**Finding the biaxial strain in the (001) plane at which SiGe2C (P-4m2) reaches a target mean nearest-neighbour distance**

The aim of this numerical experiment is to find the biaxial strain in the (001) plane at which the mean nearest-neighbour distance of SiGe2C (P-4m2) reaches 2.166 Å, within 0.003 Å, using r2SCAN calculations in VASP. Runs are available at -3, -1.5, 0, +1.5 and +3 % and at no other setting.

The first run, at -1.5 %, gives 2.132 Å. As the current result is too low and stretching a crystal usually moves its atoms apart, the search continues on the side this indicates, with +1.5 %. That run gives 2.166 Å. This lies within the tolerance around the target of 2.166 Å, so the search ends here after two runs.